Screening crystals that contain titanium for a target density

I search 15 crystals that contain titanium for a density of 5.088 g/cm³, within 0.200 g/cm³, calculating each candidate in turn with MACE-MPA-0+D3(BJ) in MACE.

For every candidate, the mean atomic mass is known in advance and given below.

```
candidate	structure	mean atomic mass (u)
Ba2HfTiO6	Pmm2	60
LiHfTiBiO6	F-43m	54
ZrHfTiPb3O9	Pm	72
ZrTiNi2Ge2	P-4m2	67
TiSn4S10	P-3m1	56
Ce2TiO6	P-3m1	47
Ba2CaTi3O9	Cmmm	40
ZrTiO4	I-4m2	34
Ba3Ti2SnO9	Amm2	51
La2TiBiO6	R3	63
TiS5	Cmcm	35
SrTiO3	cubic perovskite	37
MgTiO3	P4mm	24
HfTi2Pb3O9	P4/mmm	69
HfTiGe2O8	I-4	42
```

For crystals that contain titanium, earlier results link a higher mean atomic mass to a higher density in most cases. I pick candidates with this in mind.

1. The search begins with Ba2HfTiO6. Its density is 7.128 g/cm³.
2. That is too high, so I take a crystal with a lower mean atomic mass next: HfTiGe2O8, whose mean atomic mass is 42 u. It gives 6.937 g/cm³.
3. Above the target. A crystal with a lower mean atomic mass comes next, ZrTiO4 with 34 u, giving 4.260 g/cm³.
4. Below the target. A crystal with a higher mean atomic mass comes next, Ba2CaTi3O9 with 40 u, giving 5.370 g/cm³.
5. Drawing a straight line through the last two points, I expect the target near a mean atomic mass of 38 u. I take SrTiO3, at 37 u the nearest one left, and get 5.068 g/cm³.

With this crystal the search is complete after five runs.